We now ask at which biaxial strain in the (0001) plane the in-plane stress of Ta3AlC2 (P6_3/mmc) reaches -11.3 GPa, to within 1.0 GPa, and we answer this with calculations using PBE in GPAW. We should keep in mind that runs are possible only at -2, -1, +1 and +2 %.

At -1 %, the first calculation gives a value of -5.1 GPa. We know that more stretching needs more tensile stress. With the current value too high, this points us toward -2 %, and the run there gives -10.8 GPa. The result therefore lies close enough to the target of -11.3 GPa, and we stop after two runs.